This search covers 11 crystals of space group Fm-3m that contain chlorine. We seek a lattice parameter a of 10.26 Å within 0.05 Å. Each candidate is calculated in turn with PBE in VASP.

The known mean atomic masses of the candidates are as follows.

| candidate | mean atomic mass (u) |
|---|---|
| YAg2AuCl6 | 71.4 |
| K2YAuCl6 | 57.7 |
| Rb2HfCl6 | 62.5 |
| Cs2YAuCl6 | 76.4 |
| Cs2CdHgCl6 | 79.2 |
| Cs2RbYCl6 | 65.3 |
| Na2YAuCl6 | 54.5 |
| Rb2YAuCl6 | 67.0 |
| K2CuBiCl6 | 56.3 |
| Cs3BiCl6 | 82.0 |
| Li6CoCl8 | 25.6 |

This trend holds for crystals of space group Fm-3m that contain chlorine in earlier results: a higher mean atomic mass mostly means a larger lattice parameter a. It guides the next choice.

1. First, YAg2AuCl6: the lattice parameter a is 10.54 Å.
2. Since the value is too high, we try Cs2RbYCl6. Its mean atomic mass of 65.3 u is lower. The result is 11.56 Å.
3. Against expectation, Cs2RbYCl6 moved the result away from the target. Mean atomic mass is only part of the picture. The search continues. Since the value is too high, we try Li6CoCl8. Its mean atomic mass of 25.6 u is lower. The result is 10.28 Å.

It meets the target within the tolerance. The search ends after three runs.